We are looking for a cohesive energy of 4.073 eV/atom, within 0.070 eV/atom, among 12 crystals of two elements. The cohesive energy is calculated for one crystal at a time, with RPA@HF in VASP 6.6.1. Keep in mind that the geometries come from an earlier relaxation with HSE06. Each candidate's mean atomic mass is known in advance and listed here.

```
candidate    structure  mean atomic mass (u)
ZnS           wurtzite                    49
SiGe          wurtzite                    50
BP            wurtzite                    21
CdS          rock salt                    72
GaP        zinc blende                    50
CdS        zinc blende                    72
Cu3P         ReO3 type                    55
BAs           wurtzite                    43
InCl              Cmcm                    75
BaO2            I4/mmm                    56
SrO2            I4/mmm                    40
MgS           wurtzite                    28
```

For crystals of two elements, earlier results show the mean atomic mass and the cohesive energy mostly moving in opposite directions, so a higher mean atomic mass suggests a lower cohesive energy. That guides our choice.

1. First up is GaP, with a result of 3.368 eV/atom.
2. This is too low, so a crystal with a lower mean atomic mass is chosen next: SrO2, with a mean atomic mass of 40 u. It gives 4.071 eV/atom.

So this crystal is the one we were looking for.